In this example, the question is at which uniaxial strain along z the pressure of ZnS (wurtzite) reaches -1.09 GPa, within 0.10 GPa. To answer it, we run calculations with LDA in the unnamed code. You cannot pick any value you like here. Runs are possible at +0.6, +1.2, +1.8, +2.4 and +3 %, and at no other settings.

As a first run, we take +3 %. This gives -2.45 GPa.

So far the value is too low. Since stretching a crystal lowers the pressure in it, the next setting should lie on the side this points to, so we try +1.8 %. It gives -1.52 GPa.

Next, we draw a straight line through the last two points. It meets the target near +1.25 %, so we run at +1.2 %, the closest setting, and get -1.03 GPa.

Here the result matches the target of -1.09 GPa within the tolerance, and the search ends.